**Step by step: reaching a chosen in-plane stress in InP (zinc blende) by changing the biaxial strain in the (001) plane**

At which biaxial strain in the (001) plane does the in-plane stress of InP (zinc blende) reach 0.516 GPa, within 0.100 GPa? We answer this with calculations using GFN1-xTB in tblite. Runs are available at -1.5, -0.75, +0.75 and +1.5 % and at no other settings.

A first calculation at −1.5 % yields −1.205 GPa. The value so far is too low. We know that more stretching needs more tensile stress, so the next setting to try is −0.75 %. It gives −0.584 GPa. From a linear estimate through the last two runs we get about +0.58 %, so we run at the nearest available setting, +0.75 %. It gives 0.571 GPa. This is within the tolerance of the target, so the search ends here after three runs.